Finding the pressure that gives NbPb2BiO6 (Pmm2) a prescribed lattice parameter b

The lattice parameter b of NbPb2BiO6 (Pmm2) is to be brought to 7.8885 Å, with a tolerance of 0.0040 Å, by varying the pressure. All values are obtained from r2SCAN+rVV10 calculations in VASP 6.6.1. Only a limited set of settings is available for the calculations, namely 0, 2, 4 and 6 GPa.

First, the calculation is carried out at 0 GPa. The result is 7.9268 Å. It is known that pressure usually shortens the lattice parameters. With the current value too high, the setting is therefore moved to 4 GPa, and 7.8624 Å is obtained.

A straight-line estimate from the last two runs gives approximately 2.4 GPa. The nearest possible setting, 2 GPa, is taken, and a value of 7.8879 Å results. The target of 7.8885 Å is thus met within the tolerance, and the search is complete after three runs.